Screening crystals of three elements for a target electronic permittivity

I looked for an electronic permittivity of 24.4, within 0.7, among 12 crystals of three elements. Each candidate was calculated in turn, using AK13 in VASP 6.6.1. All crystal structures come from an earlier relaxation with r2SCAN. From earlier calculations, the candidates have the following minimum direct gaps.

| candidate | minimum direct gap (eV) |
|---|---|
| NbRuAs (half-Heusler) | 1.8 |
| NbRuBi (half-Heusler) | 1.6 |
| Mg3BN3 (P4/mmm) | 2.0 |
| SrAl2C2 (P-3m1) | 2.1 |
| ScAsO4 (Cmmm) | 1.9 |
| ScSbO4 (Cmmm) | 2.6 |
| ZnSnO3 (R3c) | 2.3 |
| CdCN2 (R-3m) | 4.1 |
| HfCdO3 (R-3) | 4.5 |
| CdSiO3 (R-3) | 3.7 |
| ZrIrSb (half-Heusler) | 2.0 |
| Ca2ZnO3 (P-3m1) | 4.5 |

I chose by minimum direct gap. In earlier results for crystals of three elements, crystals with a larger minimum direct gap mostly have a lower electronic permittivity.

1. CdCN2 came first, with a result of 3.9.
2. That is too low, so I picked a crystal with a smaller minimum direct gap: NbRuBi, at 1.6 eV. It gave 24.2.

That matches 24.4 within the tolerance. This is the one. It took two runs.